Uniaxial stress of BaSrTi2O6 (P4/mmm) as a function of strain along [001] under uniaxial stress

Target: a uniaxial stress of -1.736 GPa within 0.400 GPa for BaSrTi2O6 (P4/mmm). Variable: strain along [001] under uniaxial stress. Calculations: PBE, VASP. Given: calculations can be carried out at -1.5, -0.75, +0.75 and +1.5 % and at no intermediate or further setting.

First result, at +1.5 %, is 3.370 GPa. The value so far is too high. Since more stretching needs more tensile stress, the next setting is +0.75 %, on the side this indicates. It gives 1.751 GPa.

Estimate (straight line, last two runs): -0.87 %. Available setting closest to it: -0.75 %, with -1.889 GPa. That meets the target of -1.736 GPa within the tolerance, so no further run is needed.